Biaxial strain in its plane needed for a chosen minimum direct gap in HfSn3Se6S2 (single layer)

We looked for the biaxial strain in its plane at which the minimum direct gap of HfSn3Se6S2 (single layer) comes to 1.69 eV, allowing a tolerance of 0.01 eV. Each run used PBE0@PBE in GPAW 26.7.0. Be aware that the structures were not relaxed with the same method. The relaxation was done earlier with PBEsol. Bear in mind that we can only look at -1.5, -0.75, 0, +0.75 and +1.5 %, since those are the settings for which runs can be done here.

Starting from 0 %, the first result is 1.64 eV. That is too low, and one run alone does not show which way to move, so a second run was made at -0.75 %. It gives 1.60 eV. From the last two runs, a linear estimate places the target at about +0.94 %. At +0.75 %, the closest available setting, the result is 1.68 eV. This is within the tolerance of the target, so the search stops here after three runs.